Task: among 14 crystals of space group P4/mmm, find one whose volume per atom is 31.836 Å³, within 0.800 Å³. The volume per atom comes from SCAN calculations in VASP, done one at a time.

The mean atomic mass is already known for every candidate:

```
candidate	mean atomic mass (u)
NbAl5Co4	46.35
AlIn	70.90
Ti2SnPbO6	51.76
SrTi2PbO6	48.65
HfTiN2	63.59
SnPb3Te3Se	150.26
TiAl	37.42
InSb	118.29
GaH2F	22.68
Ba2TiPbO6	62.57
CaCuO2	33.91
Na2Li4HgPb	60.19
SnPbTeSe	133.12
MgPbSe2	97.36
```

Among crystals of space group P4/mmm, a higher mean atomic mass mostly goes with a larger volume per atom, according to earlier results. The search uses this as a guide. For a start, MgPbSe2 is taken. Its volume per atom is 25.398 Å³. Since the value is too low, SnPbTeSe is chosen next for its higher mean atomic mass, 133.12 u. It gives 30.847 Å³. By a linear estimate from the last two results, the target lies near a mean atomic mass of 139.61 u. The closest candidate left is SnPb3Te3Se (150.26 u). It gives 32.372 Å³. That settles it: this is the crystal that was looked for.